**Searching crystals that contain sulfur for a chosen minimum direct gap**

This search runs through 10 crystals that contain sulfur, one PBE calculation in GPAW at a time, until a minimum direct gap of 3.37 eV, within 0.04 eV, turns up. We take the structures as relaxed with PBEsol and do not relax them again.

The search can draw on the mean atomic mass, known for all candidates and listed below.

| candidate | structure | mean atomic mass (u) |
|---|---|---|
| Na2Zn2CS | P4mm | 36.80 |
| TiZnCu2S4 | I-42m | 46.07 |
| ZnBeS2 | R3m | 34.63 |
| CdHgSnSe2S2 | C2 | 93.40 |
| Cd4Se3S | Cm | 89.83 |
| ZnPbS2 | Cm | 84.17 |
| Pb4TeSeS2 | C2/m | 137.44 |
| FeRuS4 | P2/m | 47.53 |
| ZnS | NiAs type | 48.72 |
| Mg5Cd3S8 | P3m1 | 44.70 |

For crystals that contain sulfur, earlier results link the two properties in opposite directions: where the mean atomic mass is higher, the minimum direct gap is mostly smaller. That pattern steers the search. The search starts with Na2Zn2CS. Its minimum direct gap is 1.01 eV. The result falls short. The next candidate, ZnBeS2, has a lower mean atomic mass of 34.63 u and yields 3.34 eV. With that, the search finds its crystal and ends.